The question is which of 12 films that contain aluminium has an ionisation energy of 6.8 eV, within 0.1 eV. The ionisation energy is calculated for one candidate at a time with PBEsol in VASP. Earlier calculations provide the band gap for every candidate. These values are given in the following table.

```
candidate           crystal structure                     film  band gap (eV)
Al2In3Sb4As(11-20)                R3m                    6.7 Å            0.2
Al6AsP4N(100)                       –    8 Å, N at the surface            1.3
Al2S3(0001)                      R-3c                    8.2 Å            2.4
Al2In3P5(100)                   I-4m2                    4.0 Å            1.6
ScAlMgO4(11-20)                   R3m                    4.9 Å            3.4
AlGaPN(11-20)                     R3m                    8.6 Å            0.3
Sc2AlN3(100)                   Cmc2_1                   16.0 Å            0.9
AlGaO3(11-20)                     R3c                    7.3 Å            2.3
Al5InP6(010)                       Cm                    5.9 Å            0.5
Y2ScAlN4(11-20)                   R3m                    4.9 Å            0.3
AlTlAsP(11-20)                   P3m1                    8.2 Å            1.0
ScAl3O6(100)                        –  12 Å, Sc at the surface            4.5
```

Earlier results show a trend for films that contain aluminium: those with a larger band gap mostly have a higher ionisation energy. Candidates are chosen with this in mind.

1. The search starts with Al2In3Sb4As(11-20), for which the calculation gives 4.8 eV.
2. As the value is too low, a candidate with a larger band gap is selected, namely AlGaO3(11-20), with 2.3 eV. Its result is 7.1 eV.
3. To bring the result down, a candidate with a smaller band gap is needed. The next calculation is for Al2In3P5(100), with a band gap of 1.6 eV, and gives 5.4 eV.

After three runs, the search ends without a crystal at the target of 6.8 eV. The results obtained and the search rule place the expected band gap between 1.6 eV and 2.3 eV, but no candidate that remains untested lies in that range. The nearest value was recorded for AlGaO3(11-20), at 7.1 eV.